Adjusting pressure to reach a chosen density in ZrTi (CsCl type)

The question was at which pressure the density of ZrTi (CsCl type) came to 5.82 g/cm³, within 0.04 g/cm³. This was answered by PBE calculations in VASP. We could run the calculations at 0, 5, 10 and 15 GPa, and at no other settings.

A first calculation at 15 GPa gave 6.58 g/cm³. Result too high. Because pressure raises the density, the search moved to 10 GPa, which returned 6.34 g/cm³. Fitting a straight line to the last two runs gave about -0.8 GPa. The closest setting on hand, 0 GPa, was run next and gave 5.79 g/cm³. That met the target within the tolerance. The search was closed after three runs.